Among 10 crystals of space group Immm, we seek one whose Debye temperature is 414 K, within 10 K. Calculations with MACE-MPA-0 in MACE 0.3.16 check the candidates one at a time.

The volume per atom of every candidate is already known from earlier calculations. Here they are.

```
candidate   volume per atom (Å³)
Lu2TaNbO8                 13.026
TaNb2Al9                  15.381
MnCo5NiPt                 11.874
HfTa4C5                   11.380
KNi2Sb2P2                 22.955
Mg3Ag                     20.394
Co4NiSi10                 13.031
Hf2AlSi2                  16.530
La3Ge2N3O4                13.062
Fe3Ni2                    11.531
```

The choice follows a trend seen in earlier results for crystals of space group Immm. In these crystals, the Debye temperature mostly falls as the volume per atom rises. A larger volume per atom usually means a lower Debye temperature.

The search begins with TaNb2Al9. The calculation gives 610 K.

The result is above the target. We turn to a crystal with a larger volume per atom: Mg3Ag, at 20.394 Å³. Its result is 252 K.

Too low. Hf2AlSi2 has a smaller volume per atom, namely 16.530 Å³, so it comes next. It gives 407 K.

This is the crystal the search was looking for.